Matching a wanted effective electron mass across crystals of space group P-4m2

Using VASP with mBJ, the workflow calculates the effective electron mass of 9 crystals of space group P-4m2 one by one until it finds a value of 0.35 mₑ, within 0.02 mₑ. These calculations start from structures relaxed in a preceding step with PBEsol.

As a starting point, the workflow draws on earlier calculations of the minimum direct gap, listed here for every candidate.

<table>
<tr><th>candidate</th><th>minimum direct gap (eV)</th></tr>
<tr><td>GaInP2</td><td>2.0</td></tr>
<tr><td>ScInN2</td><td>3.0</td></tr>
<tr><td>Hf2SiGeO8</td><td>4.8</td></tr>
<tr><td>Ba2Na2H3F3</td><td>5.2</td></tr>
<tr><td>MgZnTe2</td><td>2.7</td></tr>
<tr><td>GaBP2</td><td>1.5</td></tr>
<tr><td>Zr2HfSiO8</td><td>3.2</td></tr>
<tr><td>InBN2</td><td>1.7</td></tr>
<tr><td>YAlN2</td><td>3.2</td></tr>
</table>

In earlier results for crystals of space group P-4m2, crystals whose minimum direct gap is larger mostly have an effective electron mass that is larger, which serves as a guide for the selection. The search starts with InBN2, and the calculation gives 0.25 mₑ. This is too low, so the next candidate should have a larger minimum direct gap. The choice is GaInP2, whose minimum direct gap is 2.0 eV, and it gives 0.16 mₑ. Against the rule of thumb, the result for GaInP2 lies further from the target than before, so the minimum direct gap does not account for everything. The search proceeds. Since the result lies below the target, a crystal with a larger minimum direct gap is taken next: ScInN2, at 3.0 eV, which gives 0.35 mₑ. This crystal is therefore the one the search was looking for, and the search ends after three runs.